### Finding the biaxial strain in the (001) plane that gives ZrHfO4 (P-4m2) a target density

Using PBE in VASP, we looked for the biaxial strain in the (001) plane at which the density of ZrHfO4 (P-4m2) equals 8.20 g/cm³ to within 0.02 g/cm³. Only the settings -1.6, -0.8, 0, +0.8 and +1.6 % are available for runs, so the search is limited to these.

At 0 %, the first calculation yields 8.11 g/cm³. Our current value is too low. Physics points the way here: stretching a crystal usually lowers its density. Following that, we moved to -0.8 % and obtained 8.21 g/cm³. That is close enough to the target of 8.20 g/cm³, and no further runs are needed.